To find which of 13 films with (100) faces comes within 0.10 eV of an ionisation energy of 7.44 eV, I ran HSE06 in VASP for one candidate at a time. Structure relaxation was done earlier, with PBEsol.

Earlier calculations already give the band gap of every candidate. They are listed below.

| candidate | crystal structure | film | band gap (eV) |
|---|---|---|---|
| Si3GeSn2(100) | Imm2 | 8.2 Å, H-capped | 1.567 |
| ZrTiO4(100) | I-4m2 | 9.7 Å | 3.945 |
| PbSnS2(100) | C2/m | 20.6 Å | 0.902 |
| Ga5Sb3AsN(100) | – | 8 Å, N at the surface | 1.382 |
| BaBiBrO2(100) | I4mm | 8.1 Å | 2.982 |
| MgZnO2(100) | Pmmn | 9.0 Å | 2.418 |
| AlGa2SbAs2(100) | Imm2 | 8.3 Å | 1.395 |
| LiBeAs(100) | P4/nmm | 3.7 Å | 2.073 |
| VBS4(100) | I-4 | 5.0 Å | 1.629 |
| Al3As2P(100) | I-4m2 | 9.9 Å | 1.429 |
| ZrO2(100) | P4_2/mnm | 9.7 Å | 5.691 |
| LiAg2Br3(100) | Cmmm | 8.4 Å | 2.362 |
| Sc2GeTe3Se(100) | Imm2 | 8.6 Å | 0.988 |

Earlier results for films with (100) faces point to a rule that holds for most of them: a larger band gap goes with a higher ionisation energy. The candidates were picked on that basis.

For MgZnO2(100), the first candidate, the result is 5.87 eV. Below the target. ZrTiO4(100) has a larger band gap, 3.945 eV, and gives 7.38 eV. That meets the target of 7.44 eV, and the search stops after two runs.